Goal: a maximum gap near the Fermi level of 1.04 eV, within 0.06 eV. Candidates: 12 point defects in crystals that contain aluminium. Method: PBEsol in Quantum ESPRESSO, one candidate per run. The table below gives the change in volume per atom for each candidate. The values come from earlier calculations.

```
candidate  crystal structure                                                                 defect  change in volume (%)
AlCoO3                   R-3                                             In-doped, cell of 40 atoms                  2.74
AlGaIn2P4              P-4m2                                                                 25% Sn                  0.71
YSc2AlN4                  C2                                                                 25% Ge                 -0.02
ScAl2InS6                 R3                                             Ga-doped, cell of 40 atoms                  0.35
AlAgO2              P6_3/mmc                                              S-doped, cell of 32 atoms                  4.03
Al3BN4                 P-42m    Si-doped, +2.4% biaxial strain in the (001) plane, cell of 32 atoms                  1.37
AlBPN                    R3m                                              O-doped, cell of 28 atoms                 -0.14
AlInSbP                  R3m                                                                 25% Be                 -3.70
Al2SbAs                P-4m2                                             Te-doped, cell of 32 atoms                  1.43
AlGa3P4                P-42m                      16.7% Si, +2.4% biaxial strain in the (001) plane                 -1.60
AlSb                  Cmc2_1  Pb-doped, +0.5% biaxial strain in the (11-20) plane, cell of 32 atoms                  1.14
AlH3                    Pnnm                                                               16.7% Ge                  4.33
```

We choose by change in volume per atom. For point defects in crystals that contain aluminium, a larger change in volume per atom has mostly gone with a larger maximum gap near the Fermi level.

We begin with AlInSbP with 25% Be and get 0.24 eV. Below the target. The next candidate, O-doped AlBPN, has a larger change in volume per atom of -0.14 %. It gives 0.50 eV. The result is below the target. We pick a crystal with a larger change in volume per atom. This is Te-doped Al2SbAs, at 1.43 %. It gives 0.69 eV. The last two results give a straight line. The target lies at a change in volume per atom of about 4.32 %. Of the candidates left, AlH3 with 16.7% Ge is closest (4.33 %). It gives 1.05 eV. This crystal matches the target. The search ends.